**Biaxial strain in the (0001) plane and the density of AlBiO3 (R-3)**

The target was a density of 6.847 g/cm³, within 0.004 g/cm³, for AlBiO3 (R-3), to be reached by choosing the biaxial strain in the (0001) plane. The calculations were done with MACE-MPA-0+D3(BJ) in MACE. The settings open to the runs were limited to -1.2, 0, +1.2 and +2.4 %.

The search began at 0 %, which gave 6.764 g/cm³.

The value fell short of the target, and one run alone gave no direction. A run at +2.4 % followed and gave 6.849 g/cm³. This met the target within the tolerance. In all, two runs were made.